# Finding the biaxial strain in the (100) plane that gives Si2GeN4 (P2_1/m) the minimum direct gap we want

At what biaxial strain in the (100) plane does the minimum direct gap of Si2GeN4 (P2_1/m) reach 3.506 eV, to within 0.010 eV? In this example we answer that question with PBEsol calculations in GPAW 26.7.0. A separate method, PBE, was used to relax the crystal structures before these calculations were run. Runs are possible at -0.5, 0, +0.5 and +1 %, and at no other settings in between or beyond these.

At 0 %, the first run comes out at 3.579 eV. Too high, then. One run alone does not show the direction, so we also run at +1 %, which gives 3.421 eV. A linear estimate from the last two runs points to about +0.46 %. The nearest setting we can use is +0.5 %, and it gives 3.502 eV. This is within the tolerance, so the search ends here.